Goal: pick, from 13 crystals of three elements, a crystal with a Debye temperature of 567 K within 20 K. The Debye temperature comes from SevenNet-l3i5 runs in SevenNet 0.13.0, one candidate at a time.

Earlier calculations supply the mean nearest-neighbour distance for every candidate. The table collects these values.

| candidate | mean nearest-neighbour distance (Å) |
|---|---|
| FeNiIr2 (P-6m2) | 2.54 |
| MnFePd6 (Fm-3m) | 2.76 |
| Ca2Ge3O8 (C2/m) | 1.97 |
| Al2Hg3S6 (R3) | 2.36 |
| Ti3NbN4 (Pm-3m) | 2.16 |
| In5As4P (R3m) | 2.65 |
| CrFeB2 (I4_1md) | 1.96 |
| CrCo2Se4 (C2/m) | 2.40 |
| ZnSnO3 (C2/m) | 2.01 |
| GaInN2 (P3m1) | 2.02 |
| GaIn3O6 (R-3) | 2.08 |
| Pd3Bi2Se2 (R-3m) | 2.65 |
| Zr4GeO10 (R-3m) | 2.16 |

Within crystals of three elements, a larger mean nearest-neighbour distance mostly means a lower Debye temperature, as earlier results show. This trend steers the selection.

1. The search begins with Al2Hg3S6. Its Debye temperature comes out at 193 K.
2. That is too low, so the next candidate has a smaller mean nearest-neighbour distance: CrFeB2, at 1.96 Å. It gives 698 K.
3. Fitting a straight line to the last two points gives a mean nearest-neighbour distance of roughly 2.06 Å. Of the remaining crystals, GaIn3O6 comes closest at 2.08 Å. It yields 420 K.
4. The straight line through the two latest results hits the target near a mean nearest-neighbour distance of 2.02 Å. GaInN2, at 2.02 Å, is the nearest remaining choice and returns 439 K.
5. The result falls short of the target. We move to a smaller mean nearest-neighbour distance and take Ca2Ge3O8 (1.97 Å), which yields 511 K.

After five runs, the search stops with no hit. The rule that guides it points to a mean nearest-neighbour distance from 1.96 Å to 1.97 Å, and the remaining candidates all lie outside that window. Ca2Ge3O8 comes closest, with 511 K.